The target was a maximum zone-centre phonon frequency without LO shift of 169.3 cm⁻¹, within 0.9 cm⁻¹, for Sb2Te3 (R-3m), to be reached by choosing the pressure. The calculations were done with PBE+D3 in CP2K 2026.2. Only 0, 2, 4 and 8 GPa were available as settings for the runs.

The first calculation was done at 0 GPa and gave 162.3 cm⁻¹. Starting from an extreme setting gave a value that was too low. With every remaining setting on one side, 4 GPa was tried next, and the result was 169.6 cm⁻¹. Since this lay within the tolerance, the search was complete. Exactly 169.3 cm⁻¹ would have been reached at about 3.84 GPa, interpolating between the runs.